Screening of crystals that contain hafnium for a target band gap

The question was which of 9 crystals that contain hafnium would reach a band gap of 3.478 eV, to within 0.100 eV. To answer it, the band gap was calculated for one candidate after another with PW91, using GPAW. The crystal structures used here had been relaxed beforehand with PBEsol.

The table below gives the mean atomic mass of every candidate, which was known before the search.

```
candidate           mean atomic mass (u)
HfVCoSi2 (I-4m2)                    68.9
HfRuB (P-62m)                       96.8
Hf2SiGeS2 (P-4m2)                   87.0
HfTiW2N4O4 (Cm)                     59.5
Hf2Ta3C5 (Cm)                       96.0
CaHf2PbO6 (P4/mmm)                  70.0
Ba2SrHf3O9 (Cmmm)                   69.4
CeHfO4 (P4/mmm)                     63.8
HfSiGeO6 (P2)                       41.7
```

Earlier results showed a trend for crystals that contain hafnium: those with a higher mean atomic mass mostly had a smaller band gap. This guided which candidate was tried. First, HfRuB was calculated, giving a band gap of 0.000 eV. This was too low, so a crystal with a lower mean atomic mass was chosen next: HfTiW2N4O4, whose mean atomic mass was 59.5 u. It gave 0.991 eV. The value was too low. The next candidate therefore had a lower mean atomic mass: HfSiGeO6, with 41.7 u, which gave 4.551 eV. After three runs, the search ended without a match. Based on the results so far and the rule that guided the search, the wanted crystal should have had a mean atomic mass between 41.7 u and 59.5 u, but none of the untried candidates fell in that range. The closest result was that of HfSiGeO6, at 4.551 eV.